**Log: lattice parameter a of TaNbC2 (P-6) as a function of pressure**

Target for TaNbC2 (P-6): a lattice parameter a of 5.275 Å, within 0.004 Å. I change the pressure and calculate each setting with PBE in GPAW. For this, I am restricted to runs at 0, 2.5, 5, 7.5 and 10 GPa.

At 0 GPa the result is 5.299 Å. Result is too high. From physics, pressure usually shortens the lattice parameters. Next I ran 2.5 GPa, and it gave 5.275 Å. Close enough to 5.275 Å. Search done.